The heat capacity at 300 K of crystals that contain indium and the choice of a candidate

Calculations with r2SCAN in VASP 6.6.1 are made for one candidate after another, to find which of 11 crystals that contain indium has a heat capacity at 300 K of 25.78 J/(K·mol of atoms) within 0.20 J/(K·mol of atoms). From earlier calculations, the candidates have the following values of mean nearest-neighbour distance.

| candidate | mean nearest-neighbour distance (Å) |
|---|---|
| GaInN2 (Cm) | 2.0043 |
| InNiSn (half-Heusler) | 2.6712 |
| In2Ru (Fddd) | 2.7925 |
| GaIn3N4 (Cm) | 2.0435 |
| V2In (I4/mmm) | 2.6290 |
| Sc2InN3 (P-3m1) | 2.2657 |
| InBiTe2 (R-3m) | 3.2093 |
| AlInO3 (R3c) | 1.9305 |
| GaInCu2Se4 (I-4) | 2.4416 |
| Sc3InO (Pm-3m) | 2.4057 |
| Al2InNi3 (P-3m1) | 2.4643 |

Previous calculations on crystals that contain indium show a tendency for the heat capacity at 300 K to be higher when the mean nearest-neighbour distance is larger, and this informs the selection.

First, Sc3InO is calculated, giving 23.19 J/(K·mol of atoms).

Since the result is too low, In2Ru is chosen next for its larger mean nearest-neighbour distance of 2.7925 Å. The result is 24.69 J/(K·mol of atoms).

Drawing a straight line through the two latest results gives a mean nearest-neighbour distance of about 3.0736 Å. InBiTe2, with 3.2093 Å, is closest among those left and yields 25.75 J/(K·mol of atoms).

This crystal is the one sought, and the search ends here.